Search for a specified effective electron mass among crystals that contain cadmium

The task is to identify which of 12 crystals that contain cadmium has an effective electron mass of 0.332 mₑ, within 0.007 mₑ. The effective electron mass is calculated for one candidate at a time with mBJ in VASP. Structural relaxation was carried out in advance with r2SCAN, not with the method used for the values reported here. For each candidate, the band gap is already known from previous calculations and is listed below.

| candidate | structure | band gap (eV) |
|---|---|---|
| ZnCd4Se2S3 | R3m | 2.0 |
| Zn3CdTeSeS2 | Cm | 1.8 |
| CdZnS2 | P3m1 | 2.6 |
| HfCd4SiO8 | P2/m | 3.0 |
| AlInCdTe2S2 | C2 | 2.0 |
| CdPbTe2 | P3m1 | 1.5 |
| Cd5TeSe4 | I-4m2 | 1.7 |
| MgZnCd2S4 | P3m1 | 3.0 |
| Mg3CdSi2Ge2N8 | P1 | 3.6 |
| Zn3CdHg2Se3S3 | Cm | 1.3 |
| InCdAsS | R3m | 1.2 |
| Cd4TeSeS2 | Pm | 1.5 |

Previous results for crystals that contain cadmium suggest that a larger band gap is mostly accompanied by a larger effective electron mass. The next candidate is chosen on this basis.

The initial candidate is Zn3CdTeSeS2, which gives 0.242 mₑ. To raise the result, the next crystal has a larger band gap: CdZnS2, at 2.6 eV. Its calculation gives 0.297 mₑ. With the result too low, a candidate with a larger band gap is selected, namely HfCd4SiO8 at 3.0 eV. It yields 0.336 mₑ. The search is therefore complete, with this crystal as the result after three runs.